Task: among 14 crystals that contain aluminium, find one with a minimum direct gap of 0.928 eV, within 0.100 eV. Method: revTPSS. Program: VASP. One candidate per run. The candidates and their volume per atom, as known from earlier calculations, are as follows.

| candidate | volume per atom (Å³) |
|---|---|
| AlInP2 (R3m) | 23.07 |
| AlIn2SbAs2 (Imm2) | 28.63 |
| Sc3AlInN5 (R3m) | 11.15 |
| ScAlGa2N4 (P-42m) | 12.02 |
| AlP (R-3m) | 21.18 |
| GaAlAs2 (Pmn2_1) | 22.90 |
| AlN (NiAs type) | 8.52 |
| Al2Ga3BN6 (Cm) | 10.21 |
| Al2CS (P3m1) | 15.46 |
| Y3AlInN5 (R3m) | 13.01 |
| InAlSb2 (P3m1) | 32.12 |
| BaZrAl2O6 (I-42m) | 10.78 |
| Al2SbP (P3m1) | 24.73 |
| AlGa4As5 (I-4) | 22.87 |

Among crystals that contain aluminium, a larger volume per atom mostly goes with a smaller minimum direct gap, according to earlier results. We use this to choose the next candidate. Start with InAlSb2. The run gives 0.625 eV. The last result is too low, so the search moves to a smaller volume per atom. AlIn2SbAs2 (28.63 Å³) gives 0.339 eV. The result for AlIn2SbAs2 moved away from the target. This goes against the rule of thumb. So the volume per atom is not all that counts. The search goes on. To raise the value, Al2SbP was calculated next, its volume per atom being 24.73 Å³ and thus smaller. The result was 0.461 eV. A straight line through the last two results puts the target at a volume per atom of about 9.80 Å³. Of the candidates left, Al2Ga3BN6 comes nearest with 10.21 Å³, and it gives 2.800 eV. A straight line through the last two results puts the target at a volume per atom of about 21.83 Å³. Closest among those left is AlP (21.18 Å³), which gives 0.829 eV. This crystal meets the target. The search is complete.